## Matching a desired maximum zone-centre phonon frequency without LO shift within crystals of three elements

The question is which of 11 crystals of three elements has a maximum zone-centre phonon frequency without LO shift of 191.04 cm⁻¹, within 20.00 cm⁻¹. Candidates were calculated one after another with PBEsol using Quantum ESPRESSO 7.5. The candidates are listed below together with their volume per atom, as determined in earlier calculations.

| candidate | structure | volume per atom (Å³) |
|---|---|---|
| In2BrCl | R-3m | 32.3 |
| CsCdBr3 | P6_3/mmc | 33.7 |
| BaHgF4 | R-3m | 16.8 |
| Zn2BeS3 | Imm2 | 17.4 |
| AlGa2As3 | I-4m2 | 22.7 |
| BaCu2O2 | I4_1/amd | 16.1 |
| Rb2PtC2 | P-3m1 | 25.7 |
| KPbSb | P4/nmm | 37.4 |
| HfVB2 | P4/mmm | 11.7 |
| ZrGeC2 | P3m1 | 14.1 |
| ZnIn2Te4 | I-4 | 32.6 |

Earlier results for crystals of three elements show that those with a larger volume per atom mostly have a lower maximum zone-centre phonon frequency without LO shift. This relation was used to guide the choice of candidates.

A value of 668.18 cm⁻¹ was obtained for the first candidate, ZrGeC2. A crystal with a larger volume per atom was needed after this high value, and AlGa2As3, at 22.7 Å³, was calculated, giving 373.92 cm⁻¹. According to a linear estimate, a volume per atom of about 28.0 Å³ is required. The nearest candidate left is Rb2PtC2, at 25.7 Å³, which gave 1805.22 cm⁻¹. The result for Rb2PtC2 moved away from the target, contrary to the rule of thumb, so the volume per atom does not alone determine the outcome. The search was continued. A crystal with a larger volume per atom was needed after this high value, and KPbSb, at 37.4 Å³, was calculated, giving 108.19 cm⁻¹. Too low a result led to the choice of a crystal with a smaller volume per atom, namely CsCdBr3 (33.7 Å³), which yielded 181.77 cm⁻¹. This crystal is thus the one that was looked for, and no further candidates were calculated.